Finding a target electron affinity among films with (11-20) faces that contain selenium

We search 14 films with (11-20) faces that contain selenium for an electron affinity of 4.22 eV, within 0.03 eV. Each candidate is calculated in turn with LDA in SIESTA 5.4.2. These calculations start from structures relaxed beforehand with PBEsol.

The band gap of each candidate is known from earlier calculations. The values are listed below.

```json
[
  {"candidate": "Zn2Cd3Se2S3(11-20)", "crystal structure": "R3m", "film": "6.1 Å", "band gap (eV)": 2.0},
  {"candidate": "Sn5Se4S(11-20)", "crystal structure": "R-3m", "film": "4.2 Å", "band gap (eV)": 1.2},
  {"candidate": "Hg3Te2Se(11-20)", "crystal structure": "P3m1", "film": "6.8 Å", "band gap (eV)": 1.1},
  {"candidate": "YInTeSe(11-20)", "crystal structure": "R3m", "film": "4.2 Å", "band gap (eV)": 1.7},
  {"candidate": "ZnCdSeS(11-20)", "crystal structure": "P3m1", "film": "8.0 Å", "band gap (eV)": 2.0},
  {"candidate": "Cd2TeSe(11-20)", "crystal structure": "P3m1", "film": "11.1 Å", "band gap (eV)": 1.3},
  {"candidate": "Zn5Se2S3(11-20)", "crystal structure": "R3m", "film": "5.8 Å", "band gap (eV)": 2.8},
  {"candidate": "Zn3SeS2(11-20)", "crystal structure": "R3m", "film": "5.8 Å", "band gap (eV)": 2.8},
  {"candidate": "Zn4TeSe2S(11-20)", "crystal structure": "P3m1", "film": "8.0 Å", "band gap (eV)": 2.2},
  {"candidate": "GeSe(11-20)", "crystal structure": "R3m", "film": "3.9 Å", "band gap (eV)": 0.9},
  {"candidate": "MgCdSe2(11-20)", "crystal structure": "P3m1", "film": "6.4 Å", "band gap (eV)": 2.2},
  {"candidate": "SnPbSeS(11-20)", "crystal structure": "R3m", "film": "4.2 Å", "band gap (eV)": 1.3},
  {"candidate": "Zn4HgTe2Se3(11-20)", "crystal structure": "R3m", "film": "6.2 Å", "band gap (eV)": 1.7},
  {"candidate": "Zn3BeSeS3(11-20)", "crystal structure": "R3m", "film": "9.4 Å", "band gap (eV)": 2.5}
]
```

In earlier results for films with (11-20) faces that contain selenium, the band gap and the electron affinity mostly move in opposite directions. A larger band gap thus points to a smaller electron affinity. This guides the choice. We start with ZnCdSeS(11-20). The calculated electron affinity is 4.00 eV. This is too low. So a crystal with a smaller band gap is next: YInTeSe(11-20), with a band gap of 1.7 eV. It gives 3.46 eV. For YInTeSe(11-20), the value moved away from the target, contrary to the rule of thumb. The band gap alone does not decide the result. We continue. Since the result is too low, GeSe(11-20) comes next. Its band gap of 0.9 eV is smaller. The calculation gives 4.22 eV. This crystal meets the target of 4.22 eV. No more candidates need testing.